A value of the strain along [001] under uniaxial stress is looked for at which the maximum zone-centre phonon frequency without LO shift of KLaHf2O6 (I-42m) lies within 2.0 cm⁻¹ of 785.3 cm⁻¹. The calculations are done in the unnamed code with PBEsol. For this question, the settings at which runs can be carried out are -1.5, 0, +1.5 and +3 %, and no others.

To begin with, a calculation is made at 0 %. It gives 798.4 cm⁻¹.

So far the value is too high. One run is not enough to show which way to go, so the calculation is repeated at −1.5 %, giving 820.7 cm⁻¹.

The next setting is found with a straight line through the last two runs, which meets the target at about +0.9 %. At +1.5 %, the nearest setting available, a value of 785.5 cm⁻¹ is obtained.

The result is close enough to the target, 785.3 cm⁻¹, and no further runs are needed. In total, three runs were made.